Target: a density of 8.029 g/cm³, within 0.500 g/cm³, among 15 crystals of two elements. Method: r2SCAN in the unnamed plane-wave code, one candidate per run.

As a guide, the mean atomic mass of each candidate, already known, is listed in the following table.

| candidate | mean atomic mass (u) |
|---|---|
| ZnCu (R-3m) | 64 |
| TaV6 (I4/mmm) | 70 |
| BiSb7 (R3m) | 133 |
| Au5Sn (R32) | 184 |
| Ag2Se (antifluorite) | 98 |
| Ir2W (Cmcm) | 189 |
| NaS (P-62m) | 28 |
| TiAu (P4/nmm) | 122 |
| RhSi (P2_13) | 65 |
| ZrH (P4_2/mmc) | 46 |
| MoO2 (P4_2/mnm) | 43 |
| NiSb (NiAs type) | 90 |
| ReC2 (P6_3/mmc) | 70 |
| V3Al (Pm-3n) | 45 |
| Si4Sn (R3m) | 46 |

Earlier results for crystals of two elements show that those with a higher mean atomic mass mostly have a higher density. This guides the choice of the next candidate.

TiAu is calculated first, and its density is 12.080 g/cm³. The value is too high, so the search turns to a lower mean atomic mass: NiSb, at 90 u, gives 8.750 g/cm³. The value is too high. We move to a lower mean atomic mass and take TaV6 (70 u), which gives 8.252 g/cm³. That is within the tolerance, so this is the crystal the search was meant to find.